# Finding the biaxial strain in the (010) plane that gives Si (C2/m) a set mean nearest-neighbour distance

The task is to set the biaxial strain in the (010) plane so that the mean nearest-neighbour distance of Si (C2/m) is 2.3641 Å, give or take 0.0020 Å. We use PBEsol calculations in the unnamed code. Only the following settings are possible for the runs: 0, +1.2, +2.4 and +3.6 %.

The first result, at 0 %, is 2.3360 Å. It is known that stretching a crystal usually moves its atoms apart. The current value is too low, so the next setting was +1.2 %. This run gave 2.3508 Å.

From the last two runs, a straight line puts the target near +2.3 %. We use +2.4 %, which is nearest. This gives 2.3644 Å. That is close enough to the target of 2.3641 Å. The search stops here.